Si4Ge3Sn4C5 (Pm): the mean nearest-neighbour distance as a function of the biaxial strain in the (100) plane

At which biaxial strain in the (100) plane does the mean nearest-neighbour distance of Si4Ge3Sn4C5 (Pm) reach 2.065 Å, within 0.001 Å? Calculations with r2SCAN in the unnamed code are used to find out. Runs can be performed at -2.25, -1.5, -0.75 and 0 % and at no other settings.

At 0 %, the starting point, the result is 2.080 Å.

The value so far is too high. Since stretching a crystal usually moves its atoms apart, the next setting is −1.5 %. It gives 2.065 Å. The target was 2.065 Å. This result is within the tolerance, so no further run is needed.